Finding the biaxial strain in the (0001) plane at which WMoSe4 (P-3m1) reaches a target minimum direct gap

Calculations with GFN1-xTB in tblite 0.8.0 are used to determine the biaxial strain in the (0001) plane at which the minimum direct gap of WMoSe4 (P-3m1) equals 1.18 eV, within a tolerance of 0.01 eV. The setup permits calculations at 0, +0.5, +1 and +1.5 %, and no other values can be chosen.

The first run, at +1 %, gives 1.14 eV. Too low so far. To find out which way the value moves, we try 0 % and obtain 1.23 eV. The last two runs suggest, by a linear estimate, a setting of about +0.56 %. The closest one available is +0.5 %, and it yields 1.18 eV. Since this is within the tolerance, the search is complete.